A Young's modulus of 26 GPa, within 6 GPa, is sought among 10 crystals of three elements. The Young's modulus of each candidate is obtained separately from a PBEsol calculation in SIESTA 5.4.2. For each candidate the volume per atom is already known from earlier calculations, and these values are collected in the following table.

<table>
<tr><th>candidate</th><th>volume per atom (Å³)</th></tr>
<tr><td>Si2Ge3Sn3 (P3m1)</td><td>26.754</td></tr>
<tr><td>MgSiP2 (I-42d)</td><td>21.040</td></tr>
<tr><td>TiSiO4 (F-43m)</td><td>20.715</td></tr>
<tr><td>TaNbN2 (Imm2)</td><td>10.668</td></tr>
<tr><td>Zn4WO7 (F-43m)</td><td>12.986</td></tr>
<tr><td>ZnPb3S4 (Pm-3m)</td><td>24.035</td></tr>
<tr><td>MgSnSe2 (P4/mmm)</td><td>24.198</td></tr>
<tr><td>SrCaO2 (P4/nmm)</td><td>15.349</td></tr>
<tr><td>Ag2BrCl (R-3m)</td><td>21.694</td></tr>
<tr><td>Hg2SeS (P3m1)</td><td>27.475</td></tr>
</table>

The choice is guided by earlier results for crystals of three elements, in which the Young's modulus mostly falls as the volume per atom rises. The first candidate is TaNbN2, with a calculated Young's modulus of 624 GPa. The value is too high, which points to a larger volume per atom. The next choice, Hg2SeS at 27.475 Å³, yields 29 GPa. With this the result falls inside the tolerance, which identifies the crystal that was looked for.